At which biaxial strain in the (0001) plane does the mean nearest-neighbour distance of PdTe2 (CdI2 type) reach 2.702 Å, within 0.001 Å? This was determined by r2SCAN calculations in VASP 6.6.1. The setting may take the values -3, -2, -1 and 0 % and no others.

The first run, at 0 %, gives 2.719 Å. The result up to this point is too high. Given that stretching a crystal usually moves its atoms apart, the setting -1 % is taken next, and it gives 2.710 Å. From a linear estimate based on the last two runs, about -1.9 % is expected to give the target. The calculation is therefore run at -2 % and returns 2.702 Å. This result is close enough to the target, within the stated tolerance, and the search ends at this point.